Finding a wanted density within crystals of the Cu3Au type

Which of 9 crystals of the Cu3Au type has a density of 11.4 g/cm³, within 0.2 g/cm³? To answer this, PBEsol calculations in VASP 6.6.1 were run for one candidate at a time.

Each candidate's mean atomic mass was available in advance and is tabulated here.

| candidate | mean atomic mass (u) |
|---|---|
| Ta3Ag | 162.7 |
| YPb3 | 177.6 |
| Li3Ta | 50.4 |
| ZnGa3 | 68.6 |
| EuPb3 | 193.4 |
| Co3Pd | 70.8 |
| Ca3Li | 31.8 |
| ErAl3 | 62.1 |
| Zn3W | 95.0 |

For crystals of the Cu3Au type, earlier results indicated that the density was mostly higher when the mean atomic mass was higher. Candidates were picked on that basis.

First, Co3Pd was calculated. Its density came out as 10.2 g/cm³. The result lay below the target. The next candidate, Zn3W, had a higher mean atomic mass (95.0 u) and gave 11.4 g/cm³. The match was found here, after two runs.